# The volume per atom of ZrTaCo4Si4 (Cmmm) as a function of biaxial strain in the (001) plane

The aim of this series is to determine at which biaxial strain in the (001) plane the volume per atom of ZrTaCo4Si4 (Cmmm) reaches 13.08 Å³, within 0.03 Å³. Calculations with PBEsol in CP2K 2026.2 are used to answer this. The runs are restricted to -1.6, -0.8, 0, +0.8 and +1.6 %, and no other settings are available.

The initial run was made at 0 % and produced 12.77 Å³. It is established that stretching a crystal usually gives it more volume. Given that the value so far is too low, the next setting to examine is +1.6 %, and its result is 13.07 Å³. The result is within the tolerance, so no further runs are required.